# Search among crystals that contain tungsten for a set formation energy

The search covers 12 crystals that contain tungsten, and ends when a candidate with a formation energy of -0.1221 eV/atom, within 0.0300 eV/atom, is found. Each PET-OMat-S calculation is done in UPET 0.3.1. Previously calculated values of the mean nearest-neighbour distance are as follows for each candidate.

```json
[
  {"candidate": "NbAlW (P-6m2)", "mean nearest-neighbour distance (Å)": 2.6965},
  {"candidate": "NbV3W2C3 (R3)", "mean nearest-neighbour distance (Å)": 2.0665},
  {"candidate": "WMoN (P2/m)", "mean nearest-neighbour distance (Å)": 2.1590},
  {"candidate": "WMoSiC (P3m1)", "mean nearest-neighbour distance (Å)": 2.2915},
  {"candidate": "NbWC2 (R-3m)", "mean nearest-neighbour distance (Å)": 2.2063},
  {"candidate": "W2P3N (Cm)", "mean nearest-neighbour distance (Å)": 2.0459},
  {"candidate": "TiCrWN3 (P-3m1)", "mean nearest-neighbour distance (Å)": 2.0922},
  {"candidate": "Co5IrWMo (Amm2)", "mean nearest-neighbour distance (Å)": 2.5227},
  {"candidate": "CrW2MoN4 (Cm)", "mean nearest-neighbour distance (Å)": 2.1131},
  {"candidate": "NbW2Si5Sn (Cm)", "mean nearest-neighbour distance (Å)": 2.6454},
  {"candidate": "NbW2 (P-3m1)", "mean nearest-neighbour distance (Å)": 2.7872},
  {"candidate": "ZrNbW2N4 (Pmm2)", "mean nearest-neighbour distance (Å)": 2.1833}
]
```

For crystals that contain tungsten, previous results suggest that the formation energy is mostly higher when the mean nearest-neighbour distance is larger, and the candidates are chosen with this in mind.

The search starts with NbV3W2C3, which gives -0.3791 eV/atom.

As the result is too low, the search moves to a larger mean nearest-neighbour distance, choosing WMoSiC (2.2915 Å). This gives -0.0905 eV/atom.

The last two results, joined by a straight line, reach the target at a mean nearest-neighbour distance of approximately 2.2669 Å. The next candidate is therefore NbWC2 (2.2063 Å), giving -0.1394 eV/atom.

This is the crystal that matches -0.1221 eV/atom, so the search finishes here.